Goal: a volume per atom of 20.11 Å³, within 0.30 Å³, among 9 crystals of space group Cm that contain sulfur. Candidates are calculated singly with PBE in the unnamed plane-wave code.

For all candidates, the mean atomic mass is known in advance:

| candidate | mean atomic mass (u) |
|---|---|
| Zn9BeCd2S12 | 50.29 |
| MgS | 28.18 |
| Zr2S3 | 55.73 |
| Sn4SeS3 | 81.25 |
| ZnBe2SO3 | 23.35 |
| Ta2SN4 | 64.28 |
| Sn3PbS4 | 86.45 |
| ZnS | 48.72 |
| Sn2PbS3 | 90.13 |

The choice of candidate rests on a trend from earlier results for crystals of space group Cm that contain sulfur. Those with a higher mean atomic mass mostly show a larger volume per atom.

The first candidate is Sn4SeS3, with a volume per atom of 26.48 Å³. The result is too high. With a lower mean atomic mass of 48.72 u, ZnS is next and gives 20.18 Å³. Its value matches the target of 20.11 Å³ within the tolerance, so this is the crystal we were looking for.